Aim: a crystal among 8 crystals of three elements with a volume per atom of 10.83 Å³, within 0.70 Å³. Method: revPBE in VASP, one candidate at a time.

The candidates and their known mean atomic masses:

```
candidate                  mean atomic mass (u)
Li2FeS2 (P-3m1)                           26.77
BPO4 (I-4)                                17.63
HfSiO4 (I4_1/amd)                         45.10
Sr3SnO (Pm-3m)                            79.51
NaBe2Se2 (P-6m2)                          39.79
Zr3TiN4 (P4/mmm)                          47.20
CsSnI3 (cubic perovskite)                126.46
SrMn2P2 (P-3m1)                           51.89
```

Earlier results for crystals of three elements show that those with a higher mean atomic mass mostly have a larger volume per atom. I use this to guide the choice of the next candidate.

1. For the first candidate, NaBe2Se2, the result is 19.30 Å³.
2. The last value is too high. I continue with BPO4, whose mean atomic mass of 17.63 u is lower, and get 11.29 Å³.

This crystal is the one I was looking for, so the search ends here.